### Identifying crystals of three elements with a target effective electron mass

This study searches 10 crystals of three elements for an effective electron mass of 0.746 mₑ within 0.020 mₑ. Each candidate is evaluated in turn with PBEsol as implemented in the unnamed code. The table below gives the band gap of each candidate, taken from previous calculations.

| candidate | structure | band gap (eV) |
|---|---|---|
| TaIrGe | half-Heusler | 0.9 |
| ScAgS2 | P3m1 | 1.3 |
| Li2SeO4 | P2_1/c | 4.2 |
| SrTiO3 | P6_3/mmc | 1.8 |
| In4Te5S | Cm | 0.4 |
| MgZr2O5 | Cmcm | 4.3 |
| RbK5F6 | C2/m | 6.0 |
| GeSnO4 | Pc | 2.6 |
| Bi2SeO6 | Ccce | 2.1 |
| In2SiF6 | Fm-3m | 3.7 |

For crystals of three elements, earlier data suggest that the effective electron mass is mostly larger where the band gap is larger, which is used to direct the search.

The initial calculation, for In2SiF6, returns an effective electron mass of 0.514 mₑ. As this falls short of the target, a crystal with a larger band gap is chosen next: MgZr2O5, with 4.3 eV, which gives 1.484 mₑ. A straight line through the last two results places the target at a band gap of about 3.8 eV. Of the remaining candidates, Li2SeO4 (4.2 eV) comes closest and gives 0.753 mₑ. The target is reproduced within the tolerance, and this crystal is accordingly selected.